The task was to determine the strain along [010] under uniaxial stress that brings the volume per atom of Ti3MoN2 (Imm2) to 12.42 Å³ within 0.01 Å³. I used r2SCAN in VASP for this. As it stands, we can compute results at -1.5, -0.75, 0, +0.75 and +1.5 % and at no other settings.

The calculation at -1.5 %, the first of the series, gave 12.37 Å³.

It is known that stretching a crystal usually gives it more volume. As the value was too low, the next run used 0 %, and the result was 12.47 Å³.

Drawing a straight line through the last two results, one arrives at about -0.75 %. The closest setting available is -0.75 %, and it gave 12.42 Å³.

As this is within the tolerance, no further runs were needed. The search took three runs in total.